Search over share of Si replaced by Ge for Si5SnC6 (Cm). Target transverse speed of sound: 4.77 km/s ± 0.07 km/s. Method PET-OMAD-S, program UPET 0.3.1. We can compute at 0, 20, 60, 80 and 100 %, and at no setting in between.

First run at 100 % gives 4.51 km/s. Starting at an end of the range gave a value that was too low. That leaves settings on one side only. The next run uses 80 % and gives 4.73 km/s. Close enough to the target of 4.77 km/s. Search finished.